## Screening crystals of three elements by minimum direct gap

We search among 10 crystals of three elements for one with a minimum direct gap of 3.342 eV within 0.100 eV, computing one candidate after the other with PW91 in VASP. For each candidate, the mean atomic mass is already known:

| candidate | mean atomic mass (u) |
|---|---|
| MgSiO3 (R-3) | 20.08 |
| ZrHfS4 (P-4m2) | 66.33 |
| ScAlO3 (P4/mbm) | 23.99 |
| MgAl2O4 (spinel) | 20.32 |
| BaZrO3 (cubic perovskite) | 55.31 |
| NaLiC2 (Imm2) | 13.49 |
| MgSc2O4 (spinel) | 25.46 |
| ZrPtGe (half-Heusler) | 119.64 |
| TaSbO5 (Pm) | 54.67 |
| LaAlO3 (P3m1) | 42.78 |

Earlier results on crystals of three elements guide the search. In that group, crystals whose mean atomic mass is higher mostly have a smaller minimum direct gap. We start with MgAl2O4, which gives 5.198 eV. Since the value is too high, we choose BaZrO3, with a higher mean atomic mass of 55.31 u, and obtain 3.373 eV. The search ends with BaZrO3, which gives 3.373 eV and meets the target of 3.342 eV.